For InTe (P-6m2), the biaxial strain in the (0001) plane that brings the volume per atom to 34.9 Å³ within 0.1 Å³ was sought through calculations with PBE+D3(BJ) in VASP. Results can be obtained at -1.5, -0.75, 0, +0.75 and +1.5 %, and at no other settings.

A first run was made at 0 % and gave 35.2 Å³.

The result up to this point was too high. This, together with the fact that stretching a crystal usually gives it more volume, led to -0.75 % being calculated next, and 34.9 Å³ was obtained.

The value agrees with the target of 34.9 Å³ within the tolerance, and the search was therefore stopped after two runs.